**Screening of films with (110) faces for a target ionisation energy**

One of 10 films with (110) faces is to be identified whose ionisation energy comes to 7.3 eV, within 0.1 eV. The candidates are calculated in turn with PBE+D3 in SIESTA 5.4.2. All calculations use structures relaxed beforehand with PBEsol.

The band gap of each candidate is known from earlier calculations and is listed in the following table.

| candidate | crystal structure | film | band gap (eV) |
|---|---|---|---|
| NaAgO(110) | I4/mmm | 19.9 Å | 1.4 |
| Cs2InAgF6(110) | Fm-3m | 9.6 Å | 2.3 |
| AlSb(110) | zinc blende | 13.1 Å | 0.6 |
| CsSrCl3(110) | Cmcm | 4.1 Å | 4.5 |
| ZnSnSb2(110) | I-42d | 4.4 Å | 0.6 |
| Rb2Se3(110) | Cmc2_1 | 18.7 Å | 0.8 |
| MgO(110) | rock salt | 11.9 Å | 2.2 |
| SiO2(110) | rutile | 5.9 Å | 4.0 |
| Ag3IBr2(110) | I4/mmm | 5.8 Å | 1.7 |
| AlAs(110) | zinc blende | 6.0 Å | 0.2 |

For films with (110) faces, previous calculations indicate that the ionisation energy is mostly higher where the band gap is larger. The candidates are selected on this basis. The first candidate is AlAs(110), whose ionisation energy comes out as 5.2 eV. The result falls short of the target. The next candidate is therefore Cs2InAgF6(110), whose band gap is larger at 2.3 eV. Its result is 5.9 eV. Since the value is too low, the search moves to a larger band gap and takes SiO2(110) (4.0 eV), which yields 8.1 eV. The search ends without a match. Judging by the results so far and by the rule that guided the search, the wanted crystal should have a band gap between 2.3 eV and 4.0 eV, yet none of the untried candidates falls in that interval. The closest result was that of SiO2(110), at 8.1 eV.